### Candidates for a given minimum direct gap among crystals that contain niobium

It is to be found which of 12 crystals that contain niobium reaches a minimum direct gap of 1.973 eV to within 0.100 eV. For this, r2SCAN+D3(BJ) calculations in the unnamed plane-wave code are run on one candidate at a time. Earlier calculations provide the mean nearest-neighbour distance of every candidate, as shown below.

```
candidate   structure  mean nearest-neighbour distance (Å)
KNbO3             R3m                                2.067
AgNbO3          Fd-3m                                2.101
Nb2SeS3Br4         Cm                                2.426
NbBr5            I4/m                                2.502
Ta3NbO10           Pm                                1.885
ScNbO4           P2/c                                1.939
Ba2LaNbO6        C2/m                                2.175
NbSbS4            I-4                                2.336
Nb2S5            Pmmn                                2.256
NbCl5          P2_1/c                                2.288
NbAsS4            I-4                                2.306
Li2Nb4O11        C2/m                                1.835
```

Earlier results for crystals that contain niobium show that those with a larger mean nearest-neighbour distance mostly have a smaller minimum direct gap. This trend is used to guide the choice of candidates. A first calculation was made for Li2Nb4O11, giving 3.158 eV. That is too high, so the next candidate should have a larger mean nearest-neighbour distance: AgNbO3, with a mean nearest-neighbour distance of 2.101 Å. It gives 1.923 eV. This crystal is therefore taken to be the one sought, and the search is concluded after two runs.